At which shear strain between [11-20] and [1-100] does the mean nearest-neighbour distance of ScB2 (P6/mmm) come to 2.0364 Å, within a tolerance of 0.0008 Å? Calculations with PET-OMat-S, carried out in UPET 0.3.1, are used to answer this. Runs were possible at 0, +0.75, +1.5 and +2.25 % only, and the discussion below is confined to these settings.

A first run is made at 0 %, yielding 2.0533 Å. The value obtained at the extreme setting used first is too high. This leaves only the settings on one side to be examined, beginning with +1.5 %, for which the calculation gives 2.0424 Å.

Drawing a straight line through the two most recent results, the target would be met at approximately +2.33 %. The calculation is therefore made at +2.25 %, the nearest available setting, and gives 2.0369 Å. The deviation from the target is within the tolerance. The search is accordingly complete after three runs.